# Search for a target density of states near the Fermi level among films that contain zirconium

Calculations with PBE in VASP were used to find which of 10 films that contain zirconium has a density of states near the Fermi level of 1.2 states/eV per atom, within 0.1 states/eV per atom. We calculated one candidate at a time. For each candidate, the mean nearest-neighbour distance has been calculated previously. The values are collected below.

```
candidate,crystal structure,film,mean nearest-neighbour distance (Å)
Zr4C3N(11-20),R-3m,5.0 Å,2.27
ZrTe(010),Pnma,3.8 Å,2.93
ZrTi5N6(100),C2/m,6.5 Å,2.10
ZrHfN(010),Cmmm,3.8 Å,2.20
Zr3Ru2WSi3(010),Amm2,11.9 Å,2.58
Zr2Ni(101),I4/mcm,8.2 Å,2.62
ZrTi2N3(010),Immm,6.6 Å,2.11
ZrInCN(110),P4/mmm,9.3 Å,2.21
ZrNbN2(11-20),P-6m2,7.7 Å,2.13
ZrPtGe2(100),Pmn2_1,8.2 Å,2.62
```

The search is guided by a trend seen in earlier results for films that contain zirconium. In these, a larger mean nearest-neighbour distance is mostly accompanied by a higher density of states near the Fermi level. The first calculation, for ZrPtGe2(100), gave 0.5 states/eV per atom. To raise the result, the next candidate needed a larger mean nearest-neighbour distance. ZrTe(010), with 2.93 Å, gave 1.2 states/eV per atom. It is therefore the crystal that was looked for. The search required two runs.